A search was made for the share of B replaced by Sn at which the distance to the site's neighbours of BP (wurtzite) equals 2.366 Å to within 0.003 Å, using PBEsol as implemented in the unnamed code. Only the settings 0, 2.78, 4.17 and 6.25 % can be examined, as the runs are restricted to these values.

A first run at 0 % produces 1.957 Å.

With the first run placed at one end of the range of settings and its result too low, the remaining candidates all lay on one side, and the following run, at 4.17 %, gave 2.360 Å.

The last step went in the right direction but not far enough, so the next calculation is made further on, at 6.25 %. It gives 2.375 Å.

The neighbouring settings 4.17 % and 6.25 % enclose the target of 2.366 Å, yet both results miss it by more than the tolerance. The best available choice is therefore 4.17 %, which gives 2.360 Å. A straight line between the two results meets the target near 5.0 %.

A summary of every run described above, listed in chronological order, is provided in the table below.

| share replaced (%) | mean distance to neighbours (Å) |
|---|---|
| 0 | 1.957 |
| 4.17 | 2.360 |
| 6.25 | 2.375 |